Using PBE in GPAW, we search for the thickness of a film with (100) faces at which the electron affinity of Al2AsP (P-4m2) equals 4.43 eV, give or take 0.03 eV. Since calculations could be done at 6, 9.9, 13.9 and 17.9 Å only, the question must be answered among these values.

The first run, at 13.9 Å, gives 4.54 eV. We are above the target, but one result is not enough to fix the direction. A run at 6 Å gives 5.10 eV. This went the wrong way, and the next run is therefore at 17.9 Å, on the opposite side, giving 4.44 eV. The result is therefore acceptable and no further runs are needed.